Among 15 crystals of three elements, we searched for one with a longitudinal speed of sound of 5.437 km/s, within 0.200 km/s, calculating one candidate at a time with UPET 0.3.1 at the PET-OMat-S+D3(BJ) level.

From earlier calculations, the mean nearest-neighbour distance is available for all candidates. These values are listed below.

\begin{tabular}{lrr}
\hline
candidate & structure & mean nearest-neighbour distance (Å) \\
\hline
Ga4In3P7 & R3m & 2.3953 \\
Al5Ga3Sb8 & Cm & 2.6586 \\
Al3As2P & P3m1 & 2.4056 \\
Ga3InSb4 & P-4m2 & 2.6841 \\
Al4AsP3 & R3m & 2.3700 \\
Mg2TeS & P3m1 & 2.5227 \\
ZnHg3Se4 & Cm & 2.5640 \\
TiPdGe & half-Heusler & 2.5512 \\
Ga2In3P5 & C2 & 2.4171 \\
ZnCd2Te3 & I-4m2 & 2.7380 \\
Al2AsP & R3m & 2.3847 \\
InAlN2 & P3m1 & 1.9544 \\
Zn3HgSe4 & P3m1 & 2.4767 \\
AlIn3S6 & R3 & 2.4647 \\
Cs5Sr2Bi3 & I4/mmm & 3.7666 \\
\hline
\end{tabular}

Among crystals of three elements, a larger mean nearest-neighbour distance has mostly gone with a lower longitudinal speed of sound in earlier results, and the choice of candidates is guided by this.

For the first candidate, Al4AsP3, the calculation gives 7.229 km/s.

As the result is too high, ZnCd2Te3 was taken next because of its larger mean nearest-neighbour distance, 2.7380 Å, and it gives 3.270 km/s.

On a linear estimate from the two most recent results, the target corresponds to a mean nearest-neighbour distance near 2.5366 Å. The closest remaining candidate is Mg2TeS, at 2.5227 Å. Its result is 4.403 km/s.

A linear estimate from the last two results places the target near a mean nearest-neighbour distance of 2.3262 Å. The closest remaining candidate is Al2AsP, with 2.3847 Å. It gives 6.678 km/s.

On a linear estimate, the target should be met at a mean nearest-neighbour distance near 2.4600 Å. AlIn3S6, with a mean nearest-neighbour distance of 2.4647 Å, is the nearest of the remaining crystals and gives 5.149 km/s.

The value lies below the target, and the next candidate, Ga4In3P7, has a smaller mean nearest-neighbour distance of 2.3953 Å. It yields 5.258 km/s.

With this result, the search has found the crystal it was looking for, after six runs.